## Target band gap of HfO2 (Pca2_1): determination of the share of Hf replaced by Zr

Target: a band gap of 4.48 eV for HfO2 (Pca2_1), within 0.02 eV, set by share of Hf replaced by Zr. Runs use r2SCAN in the unnamed code. Settings other than 0, 25, 50, 75 and 100 % are not available.

At 75 %, the first result is 4.43 eV.

Too low, with no direction known from one run. A second run at 100 % gives 4.40 eV.

The last two runs, joined by a straight line, reach the target at about 33 %. The run at 25 %, the nearest setting, yields 4.65 eV.

The results at 25 % and 75 % bracket the target. A run at 50 %, between them, gives 4.47 eV.

The target 4.48 eV is met within the tolerance, which ends the search after four runs.

All runs described above, in order of execution:

| share replaced (%) | band gap (eV) |
|---|---|
| 75 | 4.43 |
| 100 | 4.40 |
| 25 | 4.65 |
| 50 | 4.47 |